### Biaxial strain in the (100) plane and the volume per atom of Ti2N (I4_1/amd)

At which biaxial strain in the (100) plane does the volume per atom of Ti2N (I4_1/amd) come to 12.112 Å³, within 0.020 Å³? The question is addressed by calculations with PBEsol, carried out in VASP. Runs can be carried out at -1.5, -1, -0.5 and 0 %, and at no other settings.

At 0 %, the initial calculation yields 12.339 Å³. It is known that stretching a crystal usually gives it more volume. With the current value too high, the search therefore continues at -1 %, where the result is 12.162 Å³. From a straight line through the latest two points, the target is expected at about -1.28 %. The next run therefore uses -1.5 %, the closest available setting, and yields 12.076 Å³. The target 12.112 Å³ falls between the results for -1.5 % and -1 %, which are adjacent settings. Both miss the tolerance. Closest: -1.5 %, at 12.076 Å³. A straight line between the two results crosses the target near -1.29 %.

All calculations made in the course of the search appear in the following table, in chronological order.

```
strain (%)  volume per atom (Å³)
0                         12.339
-1                        12.162
-1.5                      12.076
```